**How to pick, from crystals of four elements, a crystal with a chosen Young's modulus**

We want to find, among 10 crystals of four elements, a crystal with a Young's modulus of 137.2 GPa, allowing 5.0 GPa either way. The Young's modulus is calculated for one candidate after another with PET-OMAD-S in UPET.

The table below lists the volume per atom of each candidate, taken from earlier calculations.

| candidate | volume per atom (Å³) |
|---|---|
| Sc6SnB2Sb (P4/mmm) | 19.369 |
| Na3LiCr2O8 (Amm2) | 13.246 |
| MgCd5Se3S3 (P3m1) | 26.055 |
| Ga2In2AsN3 (Fmm2) | 15.801 |
| HfTaWN3 (P3m1) | 10.551 |
| GaAgSiSe4 (I-4) | 24.599 |
| Ga2In3As3P2 (R3m) | 24.910 |
| Hf2TaNbSi4 (Pmmm) | 16.313 |
| Al4SbP2N (P-4m2) | 18.934 |
| Al2Cu2Se3S (C2) | 20.410 |

Earlier results for crystals of four elements show that those with a larger volume per atom mostly have a lower Young's modulus. We can use this to guide our choice.

Our first calculation is for HfTaWN3, with a result of 288.3 GPa.

We are above the target, so we go to Al2Cu2Se3S, whose volume per atom of 20.410 Å³ is larger. This gives 74.4 GPa.

From a linear estimate through the last two points, the target lay near a volume per atom of 17.515 Å³. The nearest candidate left was Hf2TaNbSi4, with 16.313 Å³. Its result was 140.6 GPa.

This lies within the tolerance, so the search ends with this crystal.